Which of the 12 films that contain selenium reaches an ionisation energy of 6.13 eV, within 0.06 eV, follows from calculations with PW91 in GPAW, run for one candidate at a time. Before these calculations, a relaxation with PBE fixed the crystal structures. The following table gives the band gap of each candidate from earlier calculations.

| candidate | crystal structure | film | band gap (eV) |
|---|---|---|---|
| GeSn2Te2Se(010) | P2_1/m | 4.3 Å | 0.917 |
| MgZnSe2(11-20) | P3m1 | 8.3 Å | 2.351 |
| K2Au2GeSe4(010) | – | 10 Å, Se at the surface | 1.426 |
| ZrCdSeC(11-20) | P3m1 | 8.0 Å | 0.855 |
| Sc2GeTe2Se2(010) | Imm2 | 8.7 Å | 0.680 |
| K6Au6Ge3Te4Se8(010) | – | 10 Å, Te at the surface | 1.304 |
| ZnCdSeS(11-20) | P3m1 | 4.1 Å | 2.652 |
| ZnCd2SeS2(010) | Imm2 | 6.2 Å | 1.553 |
| Zn2TeSe(11-20) | R3m | 8.4 Å | 1.653 |
| Ge2SnTe2Se(11-20) | P3m1 | 4.2 Å | 0.843 |
| MgZn3Se2S2(11-20) | P3m1 | 8.0 Å | 2.323 |
| Pb3TeSe2(100) | Immm | 8.9 Å | 0.868 |

Earlier results for films that contain selenium show that those with a larger band gap mostly have a higher ionisation energy. This guides the choice of candidates.

A calculation for Ge2SnTe2Se(11-20), the first candidate, gives an ionisation energy of 4.84 eV.

That is too low, so the next candidate has a larger band gap: MgZnSe2(11-20), with a band gap of 2.351 eV. It gives 6.14 eV.

With this match, the search concludes after two runs.